Looking for the biaxial strain in the (111) plane that puts the volume per atom of MnAu (CsCl type) at 16.344 Å³ to within 0.070 Å³, using PBE calculations in VASP. The available settings are limited to -3, -1.5, 0, +1.5 and +3 %, and the answer must be sought among these.

At −3 % the first run comes out at 15.717 Å³.

With the value too low and knowing that stretching a crystal usually gives it more volume, we step over to 0 %. That run gives 16.352 Å³.

This falls within the tolerance of the target, and the search ends after two runs.

Between the runs, interpolation gives about −0.04 % for exactly 16.344 Å³.